LDA calculations in CP2K 2026.2 are used to identify, among 14 crystals that contain tin, a crystal whose mean nearest-neighbour distance equals 2.1071 Å within 0.0400 Å. One candidate is calculated at a time.

The table below lists the previously known mean atomic mass of each candidate.

```
candidate     structure  mean atomic mass (u)
ZrSnPb2O6           R3m                    72
Rb2HgSnTe4        I-42m                   125
SnSeS              C2/m                    77
Sn2TeSe            R-3m                   111
Si5SnC6            P31m                    28
Ge2Sn              Imm2                    88
SnPb3Te4         P4/mmm                   156
AlInCu2Sn2O8       C2/m                    45
Si3GeSn2             Cm                    66
Sn2TeSe            C2/m                   111
Si14GeSn          P-4m2                    37
SnPbTeSe            R3m                   133
Ti2SnC         P6_3/mmc                    57
Sc2SnPbO6            R3                    51
```

Candidates are selected on the basis that, for crystals that contain tin, earlier results mostly link a higher mean atomic mass with a larger mean nearest-neighbour distance. A value of 1.9784 Å is obtained for AlInCu2Sn2O8, the first candidate. Since this result is too low, a crystal with a higher mean atomic mass is selected next: Ti2SnC, with 57 u, which gives 2.3039 Å. Taking a straight line through the preceding two results, a mean atomic mass near 50 u is predicted. Among the remaining crystals, Sc2SnPbO6 (51 u) is nearest and yields 2.0722 Å. This result is within the tolerance, so this crystal was identified as the one sought.